## Target minimum direct gap for GaN (zinc blende): a search over thickness of a film with (110) faces

The aim of this search is to find the thickness of a film with (110) faces at which the minimum direct gap of GaN (zinc blende) reaches 1.560 eV, within 0.004 eV. Each setting is checked by a calculation with PBEsol in VASP 6.6.1. No runs can be made between the listed settings, which are 6.4, 11.1, 15.9 and 20.7 Å.

A first calculation at 11.1 Å yields 1.581 eV. This is too high, and a single run does not show which way the setting should move, so a second run follows at 6.4 Å. It gives 1.780 eV. The last step moved the value the wrong way, so the next run is at 15.9 Å, on the other side, and gives 1.559 eV. The value is close enough to the target, and the workflow ends the search at this point.